At which biaxial strain in the (001) plane does the density of GaAlAs2 (P-4m2) come to 4.434 g/cm³, within 0.010 g/cm³? The following runs with PBE in VASP settle this. The workflow can run calculations only at -2, -1, 0, +1 and +2 %.

The search begins with a run at +1 %, which gives 4.282 g/cm³. The next run uses -1 %. It was chosen because the value so far is too low and because stretching a crystal usually lowers its density. The result is 4.377 g/cm³.

A linear estimate based on the last two runs points to about -2.2 %. At -2 %, the closest setting available, we obtain 4.428 g/cm³. The result is within the tolerance, which ends the search.